**HfSiC2 (P3m1): choice of biaxial strain in the (0001) plane for a target minimum direct gap**

This entry looks for the biaxial strain in the (0001) plane at which HfSiC2 (P3m1) has a minimum direct gap of 0.98 eV, within 0.01 eV. The runs use PBE in VASP 6.6.1. Only -3, -1.5, 0, +1.5 and +3 % can be used as settings.

The first run, at 0 %, gives 0.94 eV.

The value lies below the target. A second point is needed. At -1.5 %, the result is 0.91 eV.

The last two points, joined by a straight line, meet the target at about +2.0 %. The closest setting on offer is +1.5 %. There the value is 0.96 eV.

A straight line through the last two runs reaches the target at about +2.7 %. The nearest available setting is +3 %. It gives 0.98 eV.

This is within the tolerance of the target. The search ends.

Runs, in the order performed:

```
strain (%),minimum direct gap (eV)
0,0.94
-1.5,0.91
1.5,0.96
3,0.98
```